### A screen of films that contain magnesium for a chosen surface energy

The search covers 13 films that contain magnesium. Target: a surface energy of 1.206 J/m², within 0.030 J/m². Each run is one MACE-MPA-0 calculation in MACE for one candidate. From earlier calculations, the mean nearest-neighbour distance of each candidate is known:

```
candidate       crystal structure    film  mean nearest-neighbour distance (Å)
Mg2ZnPd(110)              Heusler   6.9 Å                                 2.75
Mg2Hg(100)                   Pnma  12.2 Å                                 2.93
Mg2Sc6O(111)                Fm-3m  20.8 Å                                 2.45
MgAl(001)                    P2/m  22.7 Å                                 2.89
BaMgGe(100)                P4/nmm  11.6 Å                                 3.00
MgZn5O6(10-10)               P31m  14.8 Å                                 1.97
MgSiN2(100)                Pna2_1  10.6 Å                                 1.80
Ba2MgAs2(100)              Cmc2_1   9.1 Å                                 2.87
LiMg7(11-20)                P-6m2   6.3 Å                                 3.10
MgSn(100)                    Pmmn   5.3 Å                                 2.98
Mg2ZnCdO4(010)               Amm2  12.0 Å                                 1.99
MgCdTe2(11-20)                R3m   4.6 Å                                 2.76
MgGeN2(11-20)                P3m1   9.6 Å                                 1.87
```

We use a trend from earlier results. In films that contain magnesium, the surface energy is mostly lower when the mean nearest-neighbour distance is larger. First candidate: MgSn(100). Result: 0.503 J/m². This is too low. So the next crystal should have a smaller mean nearest-neighbour distance. We take Mg2Sc6O(111), with mean nearest-neighbour distance 2.45 Å. It gives 1.204 J/m². The result is within the tolerance of the target. We have found the crystal.